This section traces a search for the share of Li replaced by Cu at which the Grüneisen parameter of Li (fcc) equals 0.87, within 0.06, based on PBEsol calculations performed in VASP 6.6.1. Calculations are available only at the following settings: 0, 25, 50, 75 and 100 %.

At 25 %, the initial run returns 1.18. The value lies above the target. Since one run alone cannot show the direction, we try 50 % next and obtain 1.43. The direction of that step was wrong. Trying 0 % on the other side instead, the result is 0.83. With the result now inside the tolerance, the search ends. It required three runs in all. Interpolated between the runs, the setting for exactly 0.87 is about 2.9 %.